# HfMoCN (P-6): pressure for a specified lattice parameter c

This search finds the pressure for which HfMoCN (P-6) reaches a lattice parameter c of 5.810 Å, with a tolerance of 0.003 Å. Runs use PBEsol in VASP 6.6.1. Permitted settings for the runs are 0, 4, 8 and 12 GPa. Intermediate values are not available.

A first calculation at 0 GPa yields 5.833 Å. The value is too high. Since pressure usually shortens the lattice parameters, the next run uses 4 GPa, which gives 5.809 Å. With this result inside the tolerance, the search ends. It took two runs.